Finding a target density within crystals of space group Pa-3

Using LDA in GPAW, we calculate the density of 8 crystals of space group Pa-3 one by one until a value of 7.4 g/cm³, within 0.3 g/cm³, is found.

The following table gives the mean atomic mass, which is known for all candidates.

| candidate | mean atomic mass (u) |
|---|---|
| CdSe2 | 90 |
| PbO2 | 80 |
| MgSe2 | 61 |
| PtS2 | 86 |
| SiP2 | 30 |
| AlAs | 51 |
| FeS2 | 40 |
| ReTe2 | 147 |

In crystals of space group Pa-3, as earlier results show, those with a higher mean atomic mass mostly also have a higher density. The search is directed accordingly.

The search begins with AlAs. Its density is 4.1 g/cm³. With the result below the target, we continue with CdSe2, whose mean atomic mass is higher at 90 u. It gives 6.5 g/cm³. Because this is too low, the search moves to ReTe2, a crystal with a higher mean atomic mass of 147 u. Its result is 11.1 g/cm³. For the wanted crystal, the guiding rule and the computed results point to a mean atomic mass in the range from 90 u to 147 u. None of the candidates not yet tried lies within that range, and so the search stops after the three runs. The nearest value we obtained was 6.5 g/cm³, for CdSe2.